Tuning the product of resistivity and mean free path of CuPd (CsCl type) by pressure

The aim is to find the pressure that gives CuPd (CsCl type) a product of resistivity and mean free path of 9.370 ×10⁻¹⁶ Ω m², to within 0.070 ×10⁻¹⁶ Ω m². Runs with r2SCAN in the unnamed code settle the question. Runs are available only at the following settings: 0, 5, 10 and 20 GPa.

A first run at 0 GPa yields 9.934 ×10⁻¹⁶ Ω m². Since the first value, taken at one end of the available settings, was too high, the remaining candidates all lie on a single side. Next comes 5 GPa, and it gives 9.375 ×10⁻¹⁶ Ω m². This result is close enough to the target of 9.370 ×10⁻¹⁶ Ω m², and the search stops after two runs.